Among 12 films that contain selenium, one with an ionisation energy of 6.09 eV, within 0.06 eV, is sought. Calculations use HSE06@PBE in GPAW, one candidate per run. The crystal structures were relaxed beforehand with a different method, PBE. Candidate band gaps from earlier calculations are tabulated below.

| candidate | crystal structure | film | band gap (eV) |
|---|---|---|---|
| ZnCdTeSe(11-20) | P3m1 | 8.7 Å | 2.326 |
| Mg3Si3Se2O7(001) | – | 7 Å, Se at the surface | 2.008 |
| MgSe(110) | rock salt | 9.7 Å | 1.647 |
| BaSe(110) | rock salt | 14.1 Å | 2.562 |
| Mg3Se2S(11-20) | P3m1 | 8.3 Å | 3.761 |
| BeCd2Se2S(010) | Imm2 | 18.4 Å | 2.047 |
| SnPbSeS(11-20) | R3m | 4.3 Å | 1.954 |
| Ge2Sn2Te3Se(010) | Cm | 6.5 Å | 1.014 |
| Mg3Te2Se(10-10) | P6_3mc | 7.8 Å | 3.010 |
| Ge4Se5S3(100) | C2 | 5.1 Å | 1.444 |
| ZnSe(110) | zinc blende | 6.1 Å | 2.867 |
| CsBSe3(001) | P2_1/c | 12.2 Å | 2.538 |

Guide for films that contain selenium: a larger band gap mostly means a higher ionisation energy, according to earlier results.

Starting with Mg3Se2S(11-20), the calculated ionisation energy is 6.91 eV. To bring the value down, a crystal with a smaller band gap is taken: ZnSe(110), at 2.867 eV. Its result is 6.41 eV. A straight line through the last two results places the target at a band gap of about 2.295 eV. Of the remaining candidates, ZnCdTeSe(11-20) is nearest, at 2.326 eV, and gives 6.11 eV. This crystal satisfies the requirement, so no further candidates are checked. Total: three runs.